This memo records a search for the share of In replaced by Al at which In2SbAs (P-4m2) has a lattice parameter a of 4.202 Å, within 0.010 Å, using PET-OMAD-S+D3(BJ) in UPET. The set of permitted settings is 0, 25, 50, 75 and 100 %. Runs outside this set are not possible.

A first calculation at 100 % returns 4.137 Å. The first run used an end setting of the range and the result was too low. Only settings on one side remain. The next run uses 75 %, which gives 4.201 Å. This satisfies the tolerance, so no further runs are needed. Total: two runs.